One of 16 crystals that contain indium is wanted whose band gap is 3.214 eV within 0.200 eV. The band gap comes from B3LYP runs in VASP, one crystal per run. Relaxation of the structures had been done earlier, with r2SCAN.

Already available for every candidate is its mean atomic mass:

```
candidate       structure  mean atomic mass (u)
AlGaIn2N4            Ama2                  47.8
CuInS2              P-4m2                  60.6
In6As5P              P3m1                  91.2
Al5InAs3P3             Cm                  47.3
Al5InN6              P3m1                  27.8
Al2In4As3P3            Cm                  69.2
Mg3Sc2Al3InO12         Cm                  26.2
Sc5InN6             P-6m2                  35.3
Ga7InSb8            F-43m                  98.6
In3As2P              Imm2                  87.5
InAlN2               P2/m                  42.5
In2BN3               P3m1                  47.1
ScAlIn2O6              R3                  39.8
ScInO3                R3m                  41.6
In4Cu4SeS7           Imm2                  63.6
In4TeS3                Pm                  85.4
```

Guide for the choice: in earlier results for crystals that contain indium, the band gap was mostly smaller where the mean atomic mass was higher.

1. Starting with Mg3Sc2Al3InO12, the band gap comes out at 5.825 eV.
2. Since that is too high, Al2In4As3P3, with a higher mean atomic mass of 69.2 u, is next. Result: 1.729 eV.
3. Linear estimate: mean atomic mass ≈ 53.6 u. Closest remaining candidate: AlGaIn2N4, at 47.8 u. Result: 2.394 eV.
4. Since that is too low, Sc5InN6, with a lower mean atomic mass of 35.3 u, is next. Result: 2.629 eV.
5. Too low, so next comes a crystal with a lower mean atomic mass: Al5InN6, at 27.8 u. It gives 3.106 eV.

This is the crystal that was looked for. Total: five runs.